To find which of 13 films with (11-20) faces that contain selenium has an ionisation energy within 0.1 eV of 5.2 eV, I calculated the candidates in turn with LDA, using VASP.

I already had the mean nearest-neighbour distance of every candidate from previous calculations, listed below.

```
candidate           crystal structure    film  mean nearest-neighbour distance (Å)
YAgSe2(11-20)                    P3m1   6.2 Å                               2.5762
LiBSe2(11-20)                    P3m1   7.0 Å                               2.0650
CdPbTeSe(11-20)                   R3m   8.5 Å                               2.7294
Hg2TeSe(11-20)                   P3m1   8.9 Å                               2.6307
MgSnSeS(11-20)                    R3m   7.8 Å                               2.5132
Zn5TeSe4(11-20)                   R3m   4.0 Å                               2.3643
Mg2SeS(11-20)                     R3m  10.1 Å                               2.4147
CdHgTeSe(11-20)                  P3m1   6.6 Å                               2.6199
Zn3Cd2Se2S3(11-20)                R3m   5.9 Å                               2.3476
Zn4SeS3(11-20)                   P3m1   7.6 Å                               2.2602
Zn2TeSe(11-20)                   P3m1   6.1 Å                               2.4186
Mg4Se3S(11-20)                    R3m   8.2 Å                               2.4496
Pb2SeS(11-20)                     R3m   8.4 Å                               2.7427
```

For films with (11-20) faces that contain selenium, previous results suggest that a larger mean nearest-neighbour distance tends to mean a lower ionisation energy, and I picked candidates accordingly.

I started with Zn5TeSe4(11-20), whose ionisation energy came out at 5.8 eV. Too high. Next I took YAgSe2(11-20), whose mean nearest-neighbour distance is larger (2.5762 Å), and got 5.2 eV. That makes this the crystal I was after, matching 5.2 eV closely enough.